## Finding the thickness of a film with (11-20) faces that gives LaCu2 (P6/mmm) a chosen density of states near the Fermi level

Which thickness of a film with (11-20) faces gives LaCu2 (P6/mmm) a density of states near the Fermi level of 1.020 states/eV per atom within 0.010 states/eV per atom? Runs with PBEsol in VASP answer this. Calculations can be run at 4.3, 6.4, 8.5 and 10.7 Å and at no other settings.

The first run, at 10.7 Å, gives 0.833 states/eV per atom. 8.5 Å is tried next, as the first run, made at the outermost setting, came out too low and left settings on one side only. Result: 0.855 states/eV per atom. Still short of the target after a step the right way. At 6.4 Å, further on, the result is 0.921 states/eV per atom. The step helped but not enough. Continuing to 4.3 Å gives 1.024 states/eV per atom. The search is complete after four runs, as this result lies within tolerance.